# Finding the biaxial strain in the (0001) plane that gives Bi2Te3 (R-3m) a chosen band gap

At which biaxial strain in the (0001) plane does the band gap of Bi2Te3 (R-3m) come to 0.309 eV? The tolerance is 0.009 eV. To answer this, I ran PBE+D3(BJ) calculations in VASP 6.6.1. The set of possible settings is -2, -1, 0 and +1 %, and no others can be run.

At 0 %, the first run gives 0.250 eV.

The first result is too low. It is not yet clear which way to go. To find out, a run at -2 % follows. It gives 0.370 eV.

A linear estimate from the last two runs puts the target near -1.0 %. The closest setting I can use is -1 %. The result there is 0.307 eV.

This value is close enough to 0.309 eV. No further runs are needed.

The following table gives each run in the order of calculation.

<table>
<tr><th>strain (%)</th><th>band gap (eV)</th></tr>
<tr><td>0</td><td>0.250</td></tr>
<tr><td>-2</td><td>0.370</td></tr>
<tr><td>-1</td><td>0.307</td></tr>
</table>